Among 12 crystals that contain arsenic, one with an effective hole mass of 0.298 mₑ, within 0.008 mₑ, is sought. Each candidate gets its own r2SCAN+D4 calculation in the unnamed plane-wave code.

Known minimum direct gap of the candidates, taken from earlier calculations:

```
candidate    structure  minimum direct gap (eV)
Al5Ga3As4P4         Cm                    0.698
In2AsP           I-42d                    0.601
AlIn2AsP2         P3m1                    1.169
Al2GaSbAs2        P3m1                    0.437
In5As2P3           R3m                    0.607
AlGa4InAs6          R3                    0.867
Al4GaAsP4          R3m                    2.313
Al3In2As3P2        R3m                    1.415
GaBAsN           P-6m2                    0.299
Al2AsP             R3m                    2.620
Ga2AgAsSe2       I-4m2                    0.399
Al2InAsP2           Cm                    2.008
```

Earlier results for crystals that contain arsenic show that those with a larger minimum direct gap mostly have a larger effective hole mass. This guides the choice.

Starting with Ga2AgAsSe2: 0.151 mₑ. To raise the result, the next crystal has a larger minimum direct gap: Al2InAsP2, at 2.008 eV. Its calculation gives 0.293 mₑ. The search ends here, with this crystal as the answer.